Which of 9 crystals that contain tantalum has a formation energy of -0.60 eV/atom, within 0.04 eV/atom? Candidates are calculated one by one with PBE in the unnamed code. For each candidate, mean nearest-neighbour distance is already known from earlier calculations:

| candidate | mean nearest-neighbour distance (Å) |
|---|---|
| Ti3TaSi6Ge2 (C2) | 2.568 |
| HfTaNb2N4 (P3m1) | 2.215 |
| TaNb2N3 (R32) | 2.231 |
| Ta2CuPt (P4/mmm) | 2.756 |
| TaNbAsP (Imm2) | 2.563 |
| Zr2HfTaNb2N6 (P3m1) | 2.229 |
| TaNb5N6 (P-62m) | 2.230 |
| Ta2N (P-31m) | 2.156 |
| Ta2HgMo (Heusler) | 2.863 |

Among crystals that contain tantalum, earlier results link a larger mean nearest-neighbour distance to a higher formation energy in most cases. The search uses this to pick the next candidate.

1. First candidate: Ta2CuPt. Formation energy: -0.12 eV/atom.
2. The result is above target, so TaNbAsP, with a smaller mean nearest-neighbour distance of 2.563 Å, is next. It gives -0.81 eV/atom.
3. Linear estimate: mean nearest-neighbour distance near 2.622 Å. Ti3TaSi6Ge2, at 2.568 Å, is nearest among those left and gives -0.48 eV/atom.

After three runs, the search stops here. The trend in the results and the search rule place the wanted mean nearest-neighbour distance between 2.563 Å and 2.568 Å, and no untried crystal has a value there. The nearest was Ti3TaSi6Ge2's, at -0.48 eV/atom.